**Locating the biaxial strain in the (100) plane at which GaIn4Sb3As2 (Cm) attains a required volume per atom**

At which biaxial strain in the (100) plane does the volume per atom of GaIn4Sb3As2 (Cm) come to 31.334 Å³ within 0.040 Å³? This was determined from a series of PBEsol calculations performed with VASP 6.6.1. Runs are available at -0.75, 0, +0.75 and +1.5 % and at no other settings.

We began at 0 %, which yields 30.752 Å³.

The value obtained so far is too low. Since stretching a crystal usually gives it more volume, the next run was made at +1.5 %, which gives 31.314 Å³. This meets the target within the tolerance, and the search is therefore complete.